Which of 10 films with (10-11) faces has a surface energy of 3.2 J/m², within 0.1 J/m²? The surface energy is calculated with PET-OMAD-S in UPET, one candidate at a time. The following table collects the mean nearest-neighbour distance of the candidates from earlier calculations.

\begin{tabular}{lrrr}
\hline
candidate & crystal structure & film & mean nearest-neighbour distance (Å) \\
\hline
LaAu2(10-11) & P6/mmm & 10.8 Å & 2.89 \\
Mg3Cd(10-11) & P6\_3/mmc & 14.9 Å & 3.03 \\
Fe(10-11) & hcp & 5.6 Å & 2.31 \\
Ga2Se3(10-11) & R-3c & 8.0 Å & 2.46 \\
Pt3Te4(10-11) & R-3m & 6.9 Å & 2.62 \\
CaZn2As2(10-11) & P-3m1 & 6.4 Å & 2.51 \\
CaZn2P2(10-11) & P-3m1 & 6.1 Å & 2.41 \\
Ag(10-11) & R-3m & 12.3 Å & 2.83 \\
SnSb2Te2S2(10-11) & R-3m & 3.5 Å & 2.66 \\
HfCu2P2(10-11) & P-3m1 & 8.6 Å & 2.32 \\
\hline
\end{tabular}

For films with (10-11) faces, previous results suggest a simple guide: where the mean nearest-neighbour distance is larger, the surface energy is mostly lower. The candidates are picked with this in mind. First calculated is Pt3Te4(10-11), and the result is 0.7 J/m². The value is too low. A smaller mean nearest-neighbour distance should help, so Fe(10-11) (2.31 Å) is next. Its result is 3.3 J/m². This crystal meets the target of 3.2 J/m², and the search stops after two runs.